**Searching crystals that contain titanium for a target density**

Which of 15 crystals that contain titanium has a density of 9.08 g/cm³, within 0.20 g/cm³? This is found by calculations with SevenNet-0 in SevenNet, one candidate at a time.

The mean atomic mass of each candidate is available beforehand. It is shown here.

```
candidate       structure  mean atomic mass (u)
TiVO4              I4_1md                    27
TiSnPb2O6            P4mm                    68
TiPd3          Cu3Au type                    92
KHf2TiO6             Amm2                    54
Ti3TaAl6Ni2          P2/m                    50
TiTaMo               I4mm                   108
TiNbO4               R-3m                    34
TiNb                 Cmmm                    70
BaTi3Pb2O9           Cmmm                    56
Ti2TaPd3Si2Ge          Pm                    81
LuYTi2O6           P4/mmm                    46
Ti2Ni2SiGe         Pmn2_1                    52
TiO2               P6_422                    27
Mg2TiSnO6              R3                    31
TiVO4                C2/c                    27
```

Earlier results are available for crystals that contain titanium. They show that those with a higher mean atomic mass mostly have a higher density, and the candidates are chosen accordingly.

First, KHf2TiO6 is calculated. The result is 6.44 g/cm³.

The result is too low. A higher mean atomic mass is therefore sought. TiPd3 is chosen (92 u), and it gives 10.03 g/cm³.

By a linear estimate, a mean atomic mass of about 82 u is needed. The closest remaining candidate is Ti2TaPd3Si2Ge (81 u). The result is 8.73 g/cm³.

The search ends without a match. From the results so far and the search rule, the wanted crystal should have a mean atomic mass between 81 u and 92 u. No untried candidate falls in this range. The closest result was obtained for Ti2TaPd3Si2Ge, at 8.73 g/cm³.